# Screening crystals of space group P2_1/m for a chosen value of maximum zone-centre phonon frequency without LO shift

I want to find which of 13 crystals of space group P2_1/m has a maximum zone-centre phonon frequency without LO shift of 319.4 cm⁻¹, within 20.0 cm⁻¹. I calculate the maximum zone-centre phonon frequency without LO shift one candidate at a time with PET-OMat-S in UPET.

The bulk modulus of each candidate is known from earlier calculations:

| candidate | bulk modulus (GPa) |
|---|---|
| ZrNbSi2 | 160.3 |
| ZrHfSi2 | 143.6 |
| CoPtB2 | 250.0 |
| PdRuSi2 | 168.9 |
| CoPdB2 | 230.0 |
| Ag3SiP7 | 68.9 |
| VPt2Si | 139.8 |
| VMoGe4 | 139.0 |
| TiTaCo2Si2 | 197.1 |
| HfTaSiGe | 146.8 |
| Pd2SiGe | 132.6 |
| Mn2CoNiP2 | 175.3 |
| HfNbSiGe | 148.2 |

I rely on a trend seen in earlier results for crystals of space group P2_1/m: those with a higher bulk modulus mostly have a higher maximum zone-centre phonon frequency without LO shift.

I start with Mn2CoNiP2, which gives 431.5 cm⁻¹.

To bring the value down I go to a lower bulk modulus: HfTaSiGe at 146.8 GPa gives 423.0 cm⁻¹.

That is too high, so I take a crystal with a lower bulk modulus: Pd2SiGe, with 132.6 GPa. It gives 333.3 cm⁻¹.

That matches the target of 319.4 cm⁻¹, so the search ends here after three runs.